The question was at which pressure the lattice parameter b of Mg5ZnO6 (Cmmm) would reach 12.596 Å, within 0.010 Å, and we answered it with rigid-ion Morse calculations in LAMMPS 22 Jul 2025. Only the settings 0, 4, 8 and 12 GPa are admissible for the calculations.

We opened with a run at 0 GPa. It returned 12.683 Å.

At this point the value was too high. We knew that pressure usually shortens the lattice parameters, so we moved to 4 GPa, which gave 12.591 Å.

That landed within the tolerance, which ended the search.

Interpolating between the runs, we found that exactly 12.596 Å would have been reached at about 3.78 GPa.